This section reports on a search for the thickness of a hydrogen-capped film with (110) faces at which SiGe (zinc blende) attains an electron affinity of 3.393 eV, with a tolerance of 0.030 eV. All runs use PBE in SIESTA. Before the present calculations, PBEsol had been used to relax the crystal structures. It should be noted that results can be obtained only at 3.9, 7.8, 11.7 and 15.7 Å.

The initial run was made at 3.9 Å and produced 2.695 eV.

The starting setting was the most extreme one available. Its value fell short of the target. Settings on the far side do not exist, so the search moved the other way. With 11.7 Å, the value is 3.396 eV. The result is within the tolerance, so no further runs are required.